Search over pressure for the lattice parameter c of BN (P6_3/mmc)

This search looks for the pressure at which the lattice parameter c of BN (P6_3/mmc) comes to 6.42 Å, to within 0.05 Å. LDA calculations, run in Quantum ESPRESSO. The available settings are 0, 1.5, 3 and 4.5 GPa, and no others can be run.

The starting run, at 0 GPa, yields 6.52 Å. As pressure usually shortens the lattice parameters, a value that is too high calls for a step toward 1.5 GPa. That run gives 6.26 Å. The target of 6.42 Å is bracketed by the neighbouring settings 0 GPa and 1.5 GPa, yet both results miss the tolerance. The nearer one is 0 GPa, giving 6.52 Å. A straight line between them reaches 6.42 Å at about 0.6 GPa. No available setting meets the target.